The search determines the strain along [1-100] under uniaxial stress at which the minimum direct gap of WMo3Te8 (P-6m2) reaches 1.345 eV to within 0.006 eV, using HSE06@PBE calculations in GPAW 26.7.0. Structural relaxation preceded the calculations and was done with rVV10. Values exist only at 0, +1, +2 and +3 %, with no intermediate settings.

Run one, at 0 %, gives 1.363 eV.

The next run uses +1 % and gives 1.331 eV. It lies on the only remaining side, because the first run, at an extreme setting, was too high. The search finds no suitable setting. Results for 0 % and +1 %, which are neighbours, bracket 1.345 eV without either falling within the tolerance. Interpolating linearly between them gives about +0.6 %, while the closest actual setting is +1 %, at 1.331 eV.